**Young's modulus among crystals that contain strontium**

The aim is to identify, among 14 crystals that contain strontium, a crystal whose Young's modulus is 101.9 GPa within 9.0 GPa. Calculations with r2SCAN in the unnamed code are performed on one candidate at a time. Earlier calculations provide the mean nearest-neighbour distance of each candidate, as listed in the following table.

```
candidate	mean nearest-neighbour distance (Å)
Sr3Ti2RuO9 (P-3m1)	2.11
Sr3ZrTiRuO9 (P3m1)	2.13
SrMnSO6 (P312)	1.79
Sr4Te3S (Pm-3m)	3.28
BaSrHfTiO6 (P4/nmm)	2.16
SrCuN (P6_3/mmc)	2.37
SrCdSi (P-6m2)	2.89
Sr2ZrTiO6 (Amm2)	2.07
Sr3GaN3 (P6_3/m)	2.18
SrSi2 (R-3m)	2.72
SrNiCl6 (R-3m)	2.33
Sr2FeRuO6 (Fm-3m)	2.12
SrMnTeO6 (P312)	1.98
BaSrBiCl (P4/mmm)	3.36
```

The choice of candidates rests on earlier findings for crystals that contain strontium, according to which their mean nearest-neighbour distances and Young's moduli mostly vary in opposite directions.

1. The initial candidate, SrMnTeO6, gives a value of 138.5 GPa.
2. This result is too high, so a crystal with a larger mean nearest-neighbour distance is taken next: Sr3GaN3, whose mean nearest-neighbour distance is 2.18 Å. It gives 102.6 GPa.

The result matches the target of 101.9 GPa, so this crystal is the one sought, found after two runs.